Calculations with rVV10 in the unnamed code are used to determine the pressure at which the volume per atom of Si4Ge4Sn3C3 (R3m) equals 18.58 Å³, within a tolerance of 0.08 Å³. Calculations can be carried out only at the following settings: 0, 2, 4 and 6 GPa.

We begin at 4 GPa and obtain 18.12 Å³. Because the current value is too low and pressure lowers the volume per atom, the setting is moved accordingly. The run at 0 GPa gives 19.22 Å³. According to a straight line through the last two points, the target lies at roughly 2.3 GPa. At 2 GPa, the nearest available setting, the value is 18.61 Å³. Since this is within the tolerance, the search is complete.

The runs described in this section are listed below in chronological order.

<table>
<tr><th>pressure (GPa)</th><th>volume per atom (Å³)</th></tr>
<tr><td>4</td><td>18.12</td></tr>
<tr><td>0</td><td>19.22</td></tr>
<tr><td>2</td><td>18.61</td></tr>
</table>